Which of 11 crystals of the CsCl type has a band gap of 5.73 eV, within 0.20 eV? To find out, we run HSE06@PBE calculations in GPAW, one candidate per run. For the structures, we used ones already relaxed with PBEsol, a separate method from the one used here. Each candidate comes with a known mean atomic mass:

| candidate | mean atomic mass (u) |
|---|---|
| TlBr | 142.14 |
| CsF | 75.95 |
| TlI | 165.64 |
| CsCl | 84.18 |
| CsBr | 106.41 |
| CsI | 129.91 |
| AgCl | 71.66 |
| KBr | 59.50 |
| LiCl | 21.20 |
| TlCl | 119.91 |
| KI | 83.00 |

Here is what guides the choice: among crystals of the CsCl type, a higher mean atomic mass mostly goes with a smaller band gap, going by earlier results. First up is KI, at 4.33 eV. The result lies below the target. The next candidate therefore has a lower mean atomic mass, namely KBr at 59.50 u, and gives 5.23 eV. Below the target. Next is LiCl, whose mean atomic mass is lower at 21.20 u, giving 5.79 eV. So the search is over, since this crystal is the one being looked for.